### A target shear modulus among crystals with the Heusler structure that contain tungsten

Target: a shear modulus of 59.13 GPa, with a tolerance of 3.00 GPa, from a pool of 13 crystals with the Heusler structure that contain tungsten. We calculate candidates one by one with PBEsol in the unnamed plane-wave code. We already have the formation energy for all candidates from earlier calculations. Here they are.

```
candidate  formation energy (eV/atom)
TaW2Mo                         −0.079
V2FeW                          −0.106
RuWGe2                          0.127
NbWMo2                         −0.110
PtWGe2                          0.099
TiTaW2                         −0.020
TaWMo2                         −0.138
TaNbW2                         −0.071
IrWGe2                          0.109
Ti2TaW                          0.094
AgRu2W                          0.361
TaNb2W                         −0.022
Ta2IrW                         −0.299
```

Earlier results for crystals with the Heusler structure that contain tungsten show that those with a higher formation energy mostly have a lower shear modulus. We use this to choose the next candidate.

The first calculation, for Ti2TaW, gives a shear modulus of 36.99 GPa. Below the target, so a lower formation energy is next: TaNb2W with −0.022 eV/atom. Result: 59.15 GPa. This is the crystal we were after, found after two runs.